Share of S replaced by Se required for a target volume per atom in Li2S (antifluorite)

The question is which share of S replaced by Se brings the volume per atom of Li2S (antifluorite) to 16.042 Å³, within 0.100 Å³. Calculations with PET-OMat-S in UPET answer it. Runs are available only at 0, 25, 50, 75 and 100 %.

Starting at 100 %, the calculation gives 17.995 Å³. Run one sat at the edge of the available settings and came out too high. With one side left to search, 50 % is next. Result: 16.677 Å³.

A straight line through the last two runs reaches the target at about 26 %. The nearest available setting, 25 %, gives 16.050 Å³. The result lies within tolerance. Total: three runs.